ScNbO4 (Cmmm): vary strain along [100] under uniaxial stress until the effective hole mass is 2.16 mₑ (tolerance 0.01 mₑ). Calculated with PBEsol using Quantum ESPRESSO 7.5. Runs are available only at -1.6, -0.8, 0, +0.8 and +1.6 %.

Run 1, at -0.8 %: 2.01 mₑ. Below target, direction unknown from one point. Second run at -1.6 % gives 1.98 mₑ. Wrong way. Try +0.8 %: 2.10 mₑ. Estimate by straight line: +2.00 %. Next run at +1.6 %: 2.16 mₑ. That meets the tolerance. No further runs needed.